**Screening crystals that contain sulfur for a target minimum direct gap**

Which of these 11 crystals that contain sulfur has a minimum direct gap of 2.12 eV, within 0.08 eV? We calculate the minimum direct gap one candidate at a time, using HSE06@PBE in GPAW. The input structures had already been relaxed using PBEsol.

The mean atomic mass of each candidate is already known:

```json
[
  {"candidate": "Y2SO2 (P-3m1)", "mean atomic mass (u)": 48.37},
  {"candidate": "BeS3 (P-42_1m)", "mean atomic mass (u)": 26.30},
  {"candidate": "KLaS2 (R-3m)", "mean atomic mass (u)": 60.53},
  {"candidate": "LaSO (Cmce)", "mean atomic mass (u)": 62.32},
  {"candidate": "SiGeS2O2 (C2)", "mean atomic mass (u)": 32.81},
  {"candidate": "CdPbS2 (P-4m2)", "mean atomic mass (u)": 95.93},
  {"candidate": "GaInAg2S4 (I-4)", "mean atomic mass (u)": 66.07},
  {"candidate": "ZnCd2SeS2 (Imm2)", "mean atomic mass (u)": 72.22},
  {"candidate": "CdPb2SeS2 (P-3m1)", "mean atomic mass (u)": 111.65},
  {"candidate": "HfSnS4 (Pmmn)", "mean atomic mass (u)": 70.91},
  {"candidate": "SrWS4 (I4_1/a)", "mean atomic mass (u)": 66.62}
]
```

Earlier results on crystals that contain sulfur are used here. In that group, the minimum direct gap is mostly smaller where the mean atomic mass is higher. First candidate: Y2SO2. Its minimum direct gap is 4.44 eV. Too high. We choose CdPb2SeS2, with a higher mean atomic mass of 111.65 u. It gives 1.16 eV. By a straight line through the last two results, the target lies near 93.13 u in mean atomic mass. CdPbS2 is closest at 95.93 u. It gives 1.95 eV. Too low. Next is a crystal with a lower mean atomic mass: ZnCd2SeS2, at 72.22 u. It gives 2.10 eV. This crystal fits the target 2.12 eV. The search ends here, after four runs.